## Search over shear strain between [11-20] and [0001] for a wanted mean nearest-neighbour distance of Ge (P6_3/mmc)

The shear strain between [11-20] and [0001] at which the mean nearest-neighbour distance of Ge (P6_3/mmc) reaches 2.4717 Å, within 0.0004 Å, was determined by calculations with AM05 in SIESTA. The answer has to be looked for among 0, +1.2, +2.4 and +3.6 %, since runs are possible at these settings only.

The search was started at 0 %, where 2.4775 Å was obtained. Since the first run already used an extreme setting and its value came out too high, the search could only continue in one direction. The next run was made at +2.4 %, which gave 2.4716 Å. The target of 2.4717 Å is met within the tolerance, so no further runs were needed. By interpolation between the runs, exactly 2.4717 Å would be reached at about +2.36 %.